# Matching a target maximum zone-centre phonon frequency without LO shift within crystals of the WC type

Problem: which of 11 crystals of the WC type has a maximum zone-centre phonon frequency without LO shift of 448.26 cm⁻¹, within 10.00 cm⁻¹? The maximum zone-centre phonon frequency without LO shift is calculated with PBE in VASP, one candidate at a time. Earlier calculations give the following values of bulk modulus for the candidates.

```
candidate  bulk modulus (GPa)
NbN                    314.44
CoCu                   166.84
TaP                    201.94
VN                     332.39
HfMn                    94.88
WN                     375.67
YTe                     59.89
MoP                    219.30
TaN                    339.25
WP                     241.32
CuIr                   234.83
```

Since earlier results for crystals of the WC type mostly pair a higher bulk modulus with a higher maximum zone-centre phonon frequency without LO shift, this trend directs the search. The first candidate is CuIr, with a maximum zone-centre phonon frequency without LO shift of 233.79 cm⁻¹. To bring the value up, WN is taken next, since its bulk modulus is higher (375.67 GPa). The result is 453.53 cm⁻¹. Match found. The search is complete after two runs.